At what strain along [0001] under uniaxial stress does the minimum direct gap of Bi2TeSe2 (R-3m) reach 0.905 eV, to within 0.010 eV? In this example we answer that question with LDA calculations in Elk. Note for beginners: the structures were not relaxed with the same method. That step was done beforehand with HSE06+D3. Only the following settings are available for the runs: 0, +1.2, +2.4 and +3.6 %.

At +2.4 %, the first run comes out at 0.838 eV.

We are below the target, and we cannot tell from one result which way to go. A run at +3.6 % gives 0.908 eV.

That falls within the tolerance, and the search is complete.

For the record, interpolation between the runs puts exactly 0.905 eV at about +3.55 %.